Among 11 crystals of space group Cm that contain arsenic, one with a density of 5.159 g/cm³, within 0.200 g/cm³, was searched for by calculating candidates one by one with r2SCAN in GPAW. Each candidate's mean atomic mass, known in advance, appears in the table below.

| candidate | mean atomic mass (u) |
|---|---|
| Al8As7P | 48.2 |
| GaIn5Sb3As3 | 102.8 |
| TaMoAs4 | 96.1 |
| Ga3In2SbAs4 | 86.0 |
| Ta3Nb3As5P | 102.3 |
| MoAsP | 67.3 |
| Al5Sb4As | 69.7 |
| TaNbW2As8 | 103.4 |
| AlGa4As5 | 68.0 |
| VMoGe3As | 73.3 |
| Tl3AsSeS2 | 118.7 |

Guided by earlier results for crystals of space group Cm that contain arsenic, candidates were chosen on the basis that a higher mean atomic mass mostly goes with a higher density among them.

1. We began with VMoGe3As, whose density comes out as 8.172 g/cm³.
2. With the value above the target, we turned to Al8As7P, whose mean atomic mass is lower at 48.2 u, giving 3.537 g/cm³.
3. Next, MoAsP was chosen for its higher mean atomic mass of 67.3 u, since the previous value was too low. It yields 7.055 g/cm³.

With the results in hand and the search rule applied, the wanted crystal is expected to have a mean atomic mass between 48.2 u and 67.3 u. Among the candidates not yet tried, none lies in that range, and the search therefore ends here. The closest value was found for Al8As7P, namely 3.537 g/cm³.